The question here is at which share of In replaced by Ga the formation energy of In8SbAsP6 (Cm) reaches -0.2842 eV/atom, to within 0.0040 eV/atom. We answer it with PBE calculations in Quantum ESPRESSO. The set of possible runs is fixed: 0, 25, 62.5, 75 and 100 %.

The search begins with a run at 75 %, giving -0.2941 eV/atom. This is below the target. With only one point, the direction is not yet clear, so we try 62.5 % next, which gives -0.2760 eV/atom. None of the available settings is within the tolerance. The target, -0.2842 eV/atom, falls between the results for 62.5 % and 75 %, and these two are neighbours. Of the two, 62.5 % is closer, with -0.2760 eV/atom. Drawing a straight line between the two results gives about 68 % for the target.